The aim is to identify, from 9 crystals that contain nitrogen, a crystal whose minimum direct gap equals 2.7 eV with a tolerance of 0.2 eV. Candidates are calculated one after another with HSE06@PBE in GPAW 26.7.0. Structural relaxation was carried out beforehand at the r2SCAN level.

The table below lists the previously known mean atomic mass of each candidate.

```
candidate      structure  mean atomic mass (u)
BeSiN2            Pna2_1                  16.3
ZrSi4GeN8            I-4                  27.7
HfMoN2O2            C2/m                  55.7
Sn3N4             P6_3/m                  58.9
Ca2AuN           Heusler                  72.8
InBN2              P-4m2                  38.4
Si2N2O            Cmc2_1                  20.0
Mg3Si2Ge2SnN8         P1                  31.6
CaMgHN             I-4m2                  19.8
```

In the case of crystals that contain nitrogen, earlier work shows that a higher mean atomic mass is largely associated with a smaller minimum direct gap, and the search is steered accordingly. For the first candidate, Sn3N4, the calculated minimum direct gap is 1.3 eV. The result is below the target, so InBN2, with a lower mean atomic mass of 38.4 u, is calculated next and gives 2.0 eV. The last two results, joined by a straight line, point to a mean atomic mass of about 17.9 u. Among the candidates left, BeSiN2 is nearest, with 16.3 u, and gives 6.7 eV. A straight line through the last two results places the target at a mean atomic mass of about 35.1 u. Of the remaining candidates, Mg3Si2Ge2SnN8 (31.6 u) comes closest and gives 2.8 eV. The result for Mg3Si2Ge2SnN8, 2.8 eV, meets the target, completing the search after four runs.